We look for the biaxial strain in the (0001) plane at which the volume per atom of Fe2Si (P-3m1) reaches 10.84 Å³ within 0.01 Å³, and answer this with SevenNet-l3i5 calculations in SevenNet. Only the settings -0.5, 0, +0.5 and +1 % are open to calculation.

At 0 %, the first run yields 10.78 Å³.
So far the result is too low, and stretching a crystal usually gives it more volume. The search therefore continues with +1 % and obtains 10.91 Å³.
A straight line through the two latest results crosses the target near +0.46 %. We therefore calculate at +0.5 %, the nearest setting, and get 10.84 Å³.
The value falls within the tolerance, and the search concludes here.

The following table gathers all runs from this section in the order of their execution.

```
strain (%),volume per atom (Å³)
0,10.78
1,10.91
0.5,10.84
```